The aim is to find the pressure at which MgSnN2 (R3m) has a volume per atom of 13.8 Å³, to within 0.1 Å³. The runs use PET-OMAD-S in UPET. The settings available for the runs are 0, 2.5, 5, 7.5 and 10 GPa, and no others.

At 0 GPa, the first result is 14.1 Å³.

Because pressure lowers the volume per atom and the current value is too high, the next setting to try is 2.5 GPa. This yields 13.8 Å³. This is within the tolerance, so the search ends here.